Using PET-OMAD-S in UPET 0.3.1, we look for the pressure that brings the lattice parameter c of HfN (NiAs type) to 5.3274 Å, within 0.0060 Å. The set of allowed settings is limited to 0, 5, 10 and 15 GPa.

As a starting point, we take 0 GPa. The result is 5.3767 Å. At this point the value is too high. It is known that pressure usually shortens the lattice parameters, so the search moves to 10 GPa. The result there is 5.3141 Å. The target is bracketed by the runs at 0 GPa and 10 GPa. A run at 5 GPa, in between, gives 5.3418 Å. The target 5.3274 Å lies between the results for 5 GPa and 10 GPa, which are neighbouring settings, but neither result is within the tolerance. The closest is 10 GPa, with 5.3141 Å. A straight line between the two results reaches the target at about 7.6 GPa.